**Search over the share of Ge replaced by Sn for a specified density in SiGe (Pm)**

The aim here is to find the share of Ge replaced by Sn at which SiGe (Pm) has a density of 4.144 g/cm³, within 0.030 g/cm³, using PET-OMAD-S calculations in UPET. No intermediate settings are available, as runs are limited to 0, 25, 50, 75 and 100 %.

We start at 50 %, which gives 4.294 g/cm³. Since the value is too high and one run gives no sense of direction, 0 % is tried next. The result is 3.937 g/cm³.

A straight line through the last two runs reaches the target at about 29 %. The nearest available setting is 25 %, which gives 4.125 g/cm³. As this falls within the tolerance, the search is complete after three runs.